# AlGaAg2Se4 (I-4): the biaxial strain in the (001) plane that gives a wanted strain normal to the plane

Using UPET and PET-MAD-S 1.6, we sought the biaxial strain in the (001) plane at which the strain normal to the plane of AlGaAg2Se4 (I-4) comes to 1.2 %, with a tolerance of 0.2 %. No setting other than -1.6, -0.8, +0.8 and +1.6 % can be run.

The run at -1.6 % comes first and gives 2.2 %. Because a crystal that is stretched in a plane usually gets thinner across it, a result that is too high points to -0.8 %. That run gives 1.1 %. That matches 1.2 % within tolerance, so the search stops here, after two runs.